Finding the biaxial strain in the (001) plane that gives Cs2CdFeC6N6 (Fm-3m) a chosen band gap

For Cs2CdFeC6N6 (Fm-3m), which biaxial strain in the (001) plane gives a band gap of 3.848 eV, within 0.020 eV? We answer this with calculations in VASP 6.6.1, using PBE. Calculations can be run only at the following settings: -2.4, -1.2, 0, +1.2 and +2.4 %.

Starting at +1.2 %, we obtain 3.935 eV. That is too high, and one run does not show which way to go, so a second run is made at +2.4 %. It gives 3.843 eV. Since this is close enough to 3.848 eV, the search ends at this point.